The question is which pressure brings the density of Ba3ZrTi2O9 (P4mm) to 6.352 g/cm³ within 0.030 g/cm³. It is answered by runs with PBEsol in VASP. Runs are possible only at 0, 5, 10, 15 and 20 GPa.

The search starts at 20 GPa. The result is 6.811 g/cm³. So far the value is too high. It is known that pressure raises the density. This points to 10 GPa as the next setting. The result is 6.528 g/cm³. A linear estimate from the last two runs puts the target at about 3.8 GPa. The closest setting on offer is 5 GPa. It gives 6.369 g/cm³. This is within the tolerance of the target. The search ends with three runs in total.

The runs, in the order in which they were made, are as follows.

| pressure (GPa) | density (g/cm³) |
|---|---|
| 20 | 6.811 |
| 10 | 6.528 |
| 5 | 6.369 |